# Co2SiGe (Pmc2_1): the strain along [100] under uniaxial stress that gives a wanted transverse strain

Question: which strain along [100] under uniaxial stress gives Co2SiGe (Pmc2_1) a transverse strain of −0.29 %, to within 0.05 %? Runs with GPAW at the PBE level settle it. No setting other than -1.6, -0.8, +0.8 and +1.6 % can be run.

First result: 0.25 %, at −0.8 %. With the value too high and given that a crystal that is stretched in one direction usually shrinks across it, the search continues at +0.8 %: −0.26 %. That matches −0.29 % within tolerance, so the search stops here, after two runs.